The target is a volume per atom of 29.875 Å³ for GaHgCl4 (P-1), with a tolerance of 0.050 Å³. The setting varied is the strain along [100] under uniaxial stress. Each run uses HSE06+D3 in VASP. Calculations are available only at -2.4, -1.2, 0, +1.2 and +2.4 %.

The starting point is +1.2 %. There the value is 29.584 Å³. A result that is too low calls for a change of setting. The change is chosen because stretching a crystal usually gives it more volume. +2.4 % is taken next. It yields 29.841 Å³. The target of 29.875 Å³ is reached within the tolerance. The search ends after two runs.